This page records a search among 12 crystals of space group P4/nmm for a density of states near the Fermi level of 1.123 states/eV per atom, within 0.040 states/eV per atom. Each candidate is calculated in turn with LDA in SIESTA. Values of volume per atom, known for each candidate from previous calculations, are summarised in the following table.

| candidate | volume per atom (Å³) |
|---|---|
| HfAg | 18.14 |
| ZrAg | 18.88 |
| AlCu | 12.73 |
| RhRu | 13.25 |
| CuW | 13.46 |
| TiVAs | 15.21 |
| GaSb | 22.60 |
| TaNbN | 12.65 |
| Sb2PBrO | 21.36 |
| NaAlSi | 19.77 |
| Co2Ni | 10.02 |
| CoSe | 16.10 |

Earlier results for crystals of space group P4/nmm show that those with a larger volume per atom mostly have a lower density of states near the Fermi level. This was used to guide the choice of candidates.

The search is started with RhRu. Its density of states near the Fermi level is found to be 1.020 states/eV per atom.

The value lies below the target, and a candidate with a smaller volume per atom is taken: TaNbN (12.65 Å³), which gives 0.546 states/eV per atom.

With TaNbN, the result moved away from the target instead of toward it. The volume per atom is evidently not all that counts, and further candidates are tried. Since the value is too low, a smaller volume per atom is looked for. Co2Ni (10.02 Å³) is chosen and gives 1.115 states/eV per atom.

With this, the sought crystal is found, and no further candidates were calculated.